Runs with r2SCAN+D3(BJ) in VASP determine the biaxial strain in the (001) plane at which Sb3S3O2 (I4/mmm) has a mean nearest-neighbour distance of 2.314 Å, within 0.002 Å. Only the settings -4.5, -3, -1.5 and 0 % are available for this search.

The initial setting is 0 %, and the result is 2.330 Å. So far the result is too high, and stretching a crystal usually moves its atoms apart. The next run therefore uses -1.5 % and yields 2.318 Å. Continuing the same way, the search tries -3 %, which yields 2.307 Å. The settings -3 % and -1.5 % are neighbours, and the target of 2.314 Å lies between their results, but neither result falls within the tolerance. The closest is -1.5 %, with 2.318 Å. A straight line between the two results reaches the target at about -2.0 %.

All runs appear below in the sequence in which they were carried out.

<table>
<tr><th>strain (%)</th><th>mean nearest-neighbour distance (Å)</th></tr>
<tr><td>0</td><td>2.330</td></tr>
<tr><td>-1.5</td><td>2.318</td></tr>
<tr><td>-3</td><td>2.307</td></tr>
</table>